We had 9 crystals that contain tin and wanted one with a formation energy of -0.473 eV/atom, give or take 0.040 eV/atom. Each candidate took its own rev-vdW-DF2 calculation in Quantum ESPRESSO, one after the other.

Here is the mean nearest-neighbour distance for each candidate, as known from earlier calculations.

```
candidate     structure  mean nearest-neighbour distance (Å)
Sn4AsS2Cl            Pm                                 2.67
WSn2S6            P-3m1                                 2.53
Sn2SeS           Pmc2_1                                 2.69
SnSb2Te4           R-3m                                 3.09
GeSn4C3            Pmm2                                 2.25
TaGeSnC            P3m1                                 2.32
Ge3SnSe4             Pm                                 2.60
Sc6Sn3Te11Se         Cm                                 2.91
Ge2Sn2TeS3           Pm                                 2.58
```

We relied on a trend from earlier results for crystals that contain tin: a larger mean nearest-neighbour distance mostly came with a lower formation energy.

Our first calculation was for Ge2Sn2TeS3 and gave a formation energy of -0.358 eV/atom. Since the result was above the target, we moved to a larger mean nearest-neighbour distance and took Ge3SnSe4 (2.60 Å), which gave -0.299 eV/atom. Ge3SnSe4 broke the rule of thumb and moved away from the target, so more than mean nearest-neighbour distance was at play. The search went on. With the result above the target, we chose Sn2SeS, which had a larger mean nearest-neighbour distance at 2.69 Å, and got -0.531 eV/atom. We drew a straight line through the last two points, which hit the target at a mean nearest-neighbour distance of about 2.67 Å. The closest remaining candidate was Sn4AsS2Cl (2.67 Å), and it came out at -0.485 eV/atom. That matched the target of -0.473 eV/atom, and the search ended after four runs.